Screening of crystals that contain tin for a chosen band gap

This search covers 11 crystals that contain tin. It looks for a band gap of 3.79 eV, within 0.10 eV. Each run is an r2SCAN+D3(BJ) calculation in VASP for a single candidate. The calculations used structures relaxed earlier with PBE.

The following table gives each candidate with its mean atomic mass, known beforehand.

| candidate | mean atomic mass (u) |
|---|---|
| BaSnO3 (cubic perovskite) | 61 |
| SiGe2SnO8 (P2/m) | 35 |
| CaLaSn2O6 (R32) | 51 |
| CdSnO3 (R32) | 56 |
| SiGe2Sn3O12 (P2) | 40 |
| In7Ag4Sn (P-43m) | 113 |
| Cd2SiSnO6 (R3) | 47 |
| Si2GeSn3O12 (P1) | 38 |
| Si2SnO6 (C2) | 30 |
| SnO2 (I-4) | 50 |
| BaLaSn2O6 (R32) | 61 |

The choice of candidates relies on earlier results for crystals that contain tin. There, the band gap mostly falls as the mean atomic mass rises. Those with a higher mean atomic mass mostly have a smaller band gap.

The first calculation is for CdSnO3. The result is 0.86 eV. Too low. The next pick is Si2SnO6, whose mean atomic mass is lower, at 30 u. It gives 3.81 eV. This is the crystal looked for. The search concludes.